This search looked for a change in volume per atom of 3.81 %, within 0.20 %, among 11 indium-doped crystals that contain oxygen. The change in volume per atom was computed candidate by candidate with HSE06 in the unnamed plane-wave code.

The table below records the distance to the site's neighbours of each candidate, taken from earlier calculations.

```
candidate  crystal structure                      defect  mean distance to neighbours (Å)
CoPtO2                  R-3m  In-doped, cell of 28 atoms                            2.084
Sc6TeO12                 R-3  In-doped, cell of 38 atoms                            2.177
La3SnO3                 C2/m  In-doped, cell of 28 atoms                            3.874
CaSc2O4                 Cmcm  In-doped, cell of 42 atoms                            2.278
Sc2Ge2O7                C2/m  In-doped, cell of 33 atoms                            2.008
SrLu2O4                 Cmcm  In-doped, cell of 28 atoms                            2.629
CdSiSnO5                C2/c  In-doped, cell of 32 atoms                            2.014
Ba2IrO4               I4/mmm  In-doped, cell of 35 atoms                            2.136
ZnGeO3                   R3c  In-doped, cell of 40 atoms                            2.069
BaLa2PdO5             P4/mbm  In-doped, cell of 36 atoms                            2.039
Ta2O5                   C2/c  In-doped, cell of 28 atoms                            2.123
```

For indium-doped crystals that contain oxygen, earlier results indicated that the change in volume per atom was mostly smaller when the distance to the site's neighbours was larger. Candidates were picked on that basis.

The first calculation, for In-doped Sc6TeO12, returned 0.75 %.

The result lay below the target. The next candidate, In-doped CdSiSnO5, had a smaller distance to the site's neighbours (2.014 Å) and gave 3.79 %.

It matched 3.81 % within the tolerance, which identified it as the crystal looked for. The search took two runs.